Selecting from crystals of three elements by refractive index at 589 nm

Problem: which of the 8 crystals of three elements has a refractive index at 589 nm of 3.508, to within 0.070? The refractive index at 589 nm is calculated with TM in VASP, one candidate at a time. We begin with the band gap of each candidate, known from earlier calculations.

```
candidate                  band gap (eV)
GeSnO3 (cubic perovskite)           1.75
Ca4H3F5 (P-43m)                     4.80
ZrGeO3 (cubic perovskite)           1.36
TiGeO3 (cubic perovskite)           1.99
GeSiO3 (cubic perovskite)           2.40
CaHF (half-Heusler)                 4.61
Ca4H7F (P-43m)                      1.15
HfGeO3 (cubic perovskite)           1.45
```

For crystals of three elements, earlier results show the refractive index at 589 nm is mostly lower where the band gap is larger. That points the way.

First, HfGeO3: 3.406.

The result is too low, so a crystal with a smaller band gap comes next: ZrGeO3, with a band gap of 1.36 eV. It gives 3.462.

This crystal therefore meets the requirement, which ends the search.